### Tuning the density of WMo3N4 (P-6m2) through the share of Mo replaced by Ta

The density of WMo3N4 (P-6m2) is to be brought to 14.2 g/cm³, within 0.2 g/cm³, by choosing the share of Mo replaced by Ta. Calculations use PBEsol in the unnamed plane-wave code. Only the settings 0, 33.3, 66.7 and 100 % are available for calculation.

Starting at 100 %, the result is 15.5 g/cm³. A value that is too high at the end of the range leaves only one direction open. This was the case for the first run. The next run used 66.7 %. The calculation gave 14.1 g/cm³. The target is met within the tolerance. The search ends with this run. Interpolating between the runs, the exact target of 14.2 g/cm³ lies at about 69.1 %.